**A search over crystals of space group P-43m for a chosen bulk modulus**

Which of 8 crystals of space group P-43m has a bulk modulus of 42 GPa, give or take 1 GPa? To answer this, we calculate the bulk modulus of one candidate after another, using WC in SIESTA.

The table below lists the volume per atom of every candidate, taken from earlier calculations.

| candidate | volume per atom (Å³) |
|---|---|
| ZnCd3S4 | 23.5 |
| Si5Sn3 | 25.4 |
| CdHg3Se4 | 29.1 |
| Hg3PbTe4 | 36.6 |
| ZnCd3O4 | 15.0 |
| Si3Bi4 | 31.1 |
| Zn3PbTe4 | 32.0 |
| Cd3PbTe4 | 36.9 |

The choice of candidates is guided by earlier results for crystals of space group P-43m, in which a larger volume per atom mostly comes with a lower bulk modulus.

Our first choice is Hg3PbTe4. Its bulk modulus is 47 GPa. The result lies above the target. Following the rule of thumb, we pick a crystal whose volume per atom is larger, namely Cd3PbTe4 (36.9 Å³), and obtain 42 GPa. This matches the target of 42 GPa, so the search stops after two runs.